Searching among crystals that contain tin for a chosen net spin moment per atom

Which of 11 crystals that contain tin has a net spin moment per atom of 0.266 μB, within 0.040 μB? The net spin moment per atom is calculated with PBEsol in Quantum ESPRESSO, one candidate at a time.

The following table gives the mean nearest-neighbour distance for every candidate, taken from earlier calculations.

```
candidate           mean nearest-neighbour distance (Å)
Cu2HgSnO4 (I-42m)                                 2.056
MnNi2Sn (Heusler)                                 2.581
HfRuSn2O6 (P4/mmm)                                2.142
Sr2IrSnO6 (P4/mmm)                                2.151
MnSn2 (I4/mcm)                                    2.734
MnPtSn (P4_2/mmc)                                 2.681
Sr2RuSnO6 (I4/m)                                  2.105
VGeSn (Fdd2)                                      2.662
La2NiSnO6 (P4/mmm)                                2.099
CuRu2Sn (Heusler)                                 2.656
TiNi4SnO8 (F-43m)                                 1.947
```

Previous results for crystals that contain tin reveal that the mean nearest-neighbour distance and the net spin moment per atom tend to rise together, those with a larger mean nearest-neighbour distance mostly having a larger net spin moment per atom. This helps to narrow the search.

The first candidate is CuRu2Sn, whose net spin moment per atom comes out as 0.208 μB. Since the value is too low, the next candidate should have a larger mean nearest-neighbour distance. MnPtSn, with 2.681 Å, gives 1.415 μB. With the value above the target, VGeSn is chosen for its smaller mean nearest-neighbour distance of 2.662 Å. Its result is 0.238 μB. This crystal fulfils the requirement, and no further candidates need to be examined.